### Tuning the volume per atom of Co3InN (Pm-3m) by strain along [111] under uniaxial stress

For Co3InN (Pm-3m), the strain along [111] under uniaxial stress is sought at which the volume per atom equals 11.44 Å³ to within 0.01 Å³. The calculations employ PBE and were run in VASP 6.6.1. The runs are restricted to -2, -1, 0, +1 and +2 %, and no other settings are available.

The initial run was made at -1 % and produced 11.35 Å³.

It is established that stretching a crystal usually gives it more volume. Given that the value so far is too low, the next setting to examine is +1 %, and its result is 11.44 Å³.

This lies within the tolerance of the target, and the search is concluded after two runs.